## Finding the biaxial strain in its plane that gives PtTe2 (single layer) a chosen electron affinity

At which biaxial strain in its plane does the electron affinity of PtTe2 (single layer) come to 4.077 eV, within 0.008 eV? The following runs with PBEsol in Quantum ESPRESSO settle this. Calculations are available only at the following settings: 0, +1, +2 and +4 %.

The first run, at +2 %, gives 4.140 eV.
The result lies above the target. A second run at 0 % is needed to find the direction, and it gives 4.072 eV.
With 4.072 eV at 0 %, the target is met, after two runs.
From interpolation between the runs, the setting for exactly 4.077 eV is about +0.15 %.